Locating a specified formation energy among crystals that contain ruthenium

The search covers 12 crystals that contain ruthenium and stops at one whose formation energy is −0.3937 eV/atom, within 0.0800 eV/atom. Calculations use PBEsol in Quantum ESPRESSO, one candidate per run.

Values of the mean nearest-neighbour distance, known from earlier calculations, are available for every candidate:

| candidate | mean nearest-neighbour distance (Å) |
|---|---|
| Ru2P (P-62m) | 2.268 |
| RhRu (WC type) | 2.646 |
| Pd3Ru (Cu3Au type) | 2.723 |
| HfTlIrRu (F-43m) | 2.792 |
| BaSr2Ru3O9 (P4/mmm) | 2.118 |
| Sr2NbRuO6 (I4/m) | 2.109 |
| AlRhRu (P3m1) | 2.588 |
| TiAl2Ru3 (P-3m1) | 2.576 |
| Ru3Ge2 (P-6m2) | 2.448 |
| TaRu (CsCl type) | 2.718 |
| GaRu (CsCl type) | 2.589 |
| RuRe (R-3m) | 2.704 |

Among crystals that contain ruthenium, a larger mean nearest-neighbour distance mostly goes with a higher formation energy, according to earlier results. This guides the choice of candidates. Calculation of GaRu comes first and gives −0.3039 eV/atom. Too high. The next candidate, TiAl2Ru3, has a smaller mean nearest-neighbour distance of 2.576 Å and gives −0.7161 eV/atom. Too low. The next candidate, AlRhRu, has a larger mean nearest-neighbour distance of 2.588 Å and gives −0.3145 eV/atom. The value meets the target −0.3937 eV/atom within the tolerance, so this crystal is the result of the search.